## Which biaxial strain in the (001) plane sets the mean nearest-neighbour distance of Yb2Ti2O7 (Fd-3m) to a given value

Target: mean nearest-neighbour distance of Yb2Ti2O7 (Fd-3m) equal to 2.023 Å within 0.002 Å, varying biaxial strain in the (001) plane. Method PBEsol, code VASP. There are no runs outside 0, +1.5, +3 and +4.5 %, so intermediate settings cannot be checked.

The initial calculation at 0 % gives 2.002 Å. The value so far is too low. Since stretching a crystal usually moves its atoms apart, the next setting to try is +1.5 %, which gives 2.013 Å. A straight line through the last two runs hits the target at about +2.9 %. The nearest available setting is +3 %, which gives 2.024 Å. That is close enough to 2.023 Å to be within the tolerance, so no further runs are needed.